# Selecting from crystals of space group Cm by volume per atom

Task: among 10 crystals of space group Cm, find one whose volume per atom is 20.7 Å³, within 0.7 Å³. Candidates are computed one after another. We use PBEsol in Quantum ESPRESSO. We already know the mean atomic mass of every candidate. The table lists these values.

| candidate | mean atomic mass (u) |
|---|---|
| Y2Tl2Te3S | 125.2 |
| AlInAuAs3 | 93.9 |
| YAl2Ga2InN6 | 40.1 |
| Cd5PbSe3S3 | 91.9 |
| Ga4SbAsP2 | 67.2 |
| ScAl2InS6 | 40.6 |
| ScAl4GaN6 | 25.6 |
| Nb5Se3S | 81.5 |
| Ti2CN | 30.4 |
| YAl2InO6 | 35.4 |

For crystals of space group Cm, mean atomic masses and volumes per atom mostly rise together in earlier results. So a higher mean atomic mass points to a larger volume per atom. The choice follows this rule.

We start with Ga4SbAsP2. The result is 22.6 Å³.

This is too high. So a crystal with a lower mean atomic mass comes next. That is YAl2Ga2InN6, with a mean atomic mass of 40.1 u. It gives 12.7 Å³.

The value is too low. We choose ScAl2InS6, whose mean atomic mass is higher, at 40.6 u. It returns 20.4 Å³.

That is the crystal we wanted. The search took three runs.